### Finding a target density for CoNiRuSi6 (I4mm) by varying the pressure

Our question is simple to state: what pressure brings the density of CoNiRuSi6 (I4mm) to 5.380 g/cm³, to within 0.009 g/cm³? Calculations with PBEsol in Quantum ESPRESSO will tell us. Runs are available at 0, 1.5, 3, 4.5 and 6 GPa and at no other settings.

The first run, at 0 GPa, gives 5.355 g/cm³.

Our current value is too low. Because pressure raises the density, the next run uses 1.5 GPa, and the result is 5.399 g/cm³.

The search ends without a match. The settings 0 GPa and 1.5 GPa sit next to each other, and the target of 5.380 g/cm³ falls between their results, yet both miss the tolerance. Of the two, 1.5 GPa comes closest with 5.399 g/cm³. If we draw a straight line between the two results, it meets the target at roughly 0.9 GPa.